Which of 8 films with (110) faces that contain silver has a work function of 3.6 eV, within 0.1 eV? The work function is calculated for one candidate at a time with PBE in CP2K. The candidates and their mean nearest-neighbour distances from earlier calculations are listed in the table.

| candidate | crystal structure | film | mean nearest-neighbour distance (Å) |
|---|---|---|---|
| SrAg2(110) | – | 8 Å, Ag at the surface | 2.9638 |
| ScAg(110) | CsCl type | 12.0 Å | 2.9146 |
| Sr2LiAg3(110) | – | 8 Å, Li at the surface | 2.9626 |
| AgMo(110) | – | 9 Å, Ag at the surface | 2.6819 |
| MgSc6Al3Ag2(110) | – | 7 Å, Ag at the surface | 2.9127 |
| Zr4CuAgPt2(110) | – | 9 Å, Ag at the surface | 2.8117 |
| Sr2AlAg3(110) | – | 8 Å, Al at the surface | 2.8577 |
| Sr2ZnAg3(110) | – | 8 Å, Zn at the surface | 2.9220 |

The candidates are films with (110) faces that contain silver. In earlier results for such crystals, a larger mean nearest-neighbour distance mostly went with a smaller work function. This rule guides the search. The first candidate is MgSc6Al3Ag2(110). Its work function comes out at 3.8 eV. Since this exceeds the target, the search moves to a larger mean nearest-neighbour distance. Sr2LiAg3(110) has 2.9626 Å and gives 2.6 eV. By a straight line through the last two results, the target lies near a mean nearest-neighbour distance of 2.9210 Å. Sr2ZnAg3(110) comes closest among the rest (2.9220 Å) and gives 3.1 eV. The result lies below the target. Next is ScAg(110), with a smaller mean nearest-neighbour distance of 2.9146 Å. It gives 3.6 eV. This crystal is the one sought. No further candidates need checking.